At what biaxial strain in its plane does the film height of CdMoSeO6 (single layer) reach 7.71 Å, within 0.02 Å? Calculations with PET-MAD-S 1.6 in UPET answer this question. Runs are possible at -3, -1.5, 0, +1.5 and +3 % and at no other setting.

The search starts at 0 %, where the value is 7.81 Å.

This is too high. One run does not show which way to go, so a second run follows at +3 %. It gives 7.60 Å.

By a linear estimate, the target lies at about +1.4 %. The closest setting we can use is +1.5 %, which gives 7.70 Å.

This value is close enough to the target of 7.71 Å. No further run is needed.